**Finding the strain along [001] under uniaxial stress at which NiCu5Sn2 (Pmm2) reaches a target mean nearest-neighbour distance**

To find the strain along [001] under uniaxial stress that brings the mean nearest-neighbour distance of NiCu5Sn2 (Pmm2) to 2.5660 Å (tolerance 0.0004 Å), we ran a series of LDA calculations in CP2K. Only the settings -1.2, 0, +1.2 and +2.4 % are accessible in the present set of runs.

Starting from 0 %, we obtain 2.5638 Å. Being too low, the result alone does not indicate the way to go, so we tried −1.2 % next and obtained 2.5658 Å. No further settings were tried, as this value falls within the tolerance. The search thus required two runs.